Searching crystals of space group Imm2 for a target minimum direct gap

Which of 11 crystals of space group Imm2 has a minimum direct gap of 4.0 eV, within 0.1 eV? We calculate the minimum direct gap with PBE in GPAW, one candidate at a time.

The mean nearest-neighbour distance of each candidate is known from earlier calculations and appears below.

| candidate | mean nearest-neighbour distance (Å) |
|---|---|
| MgZn2O3 | 1.9909 |
| TaNbN2 | 2.2234 |
| In2Se3 | 2.5919 |
| MgPb2SeS2 | 2.7788 |
| B3SbP2 | 2.0074 |
| GaIn2AsP2 | 2.4798 |
| Al3B2P5 | 2.1310 |
| SrHfAl2O6 | 1.9762 |
| LaYAl2O6 | 2.0021 |
| Cd2HgS3 | 2.5688 |
| ScPb2AsO6 | 2.0391 |

For crystals of space group Imm2, earlier results link a larger mean nearest-neighbour distance to a smaller minimum direct gap in most cases. The search uses this to pick candidates.

The first calculation treats MgPb2SeS2 and yields 1.1 eV. That is too low, so the next candidate has a smaller mean nearest-neighbour distance: TaNbN2, at 2.2234 Å. It gives 0.7 eV. Against the rule of thumb, TaNbN2 lands further from the target. The mean nearest-neighbour distance is clearly not the only factor. Since the value is too low, we choose SrHfAl2O6, whose mean nearest-neighbour distance is smaller at 1.9762 Å. Its result is 4.0 eV. That is within the tolerance, so this crystal is the one sought. The search stops here.